This search determines the pressure that brings the lattice parameter b of FeC5O5 (C2/c) to 6.754 Å (tolerance 0.030 Å). Each run is an HSE06+D3 calculation in VASP 6.6.1. Runs are available only at 0, 2, 4 and 6 GPa.

The first run, at 2 GPa, gives 6.463 Å. The last result is too low. Given that pressure usually shortens the lattice parameters, the search continues with 0 GPa. The result there is 6.741 Å. This is within the tolerance, and the search ends.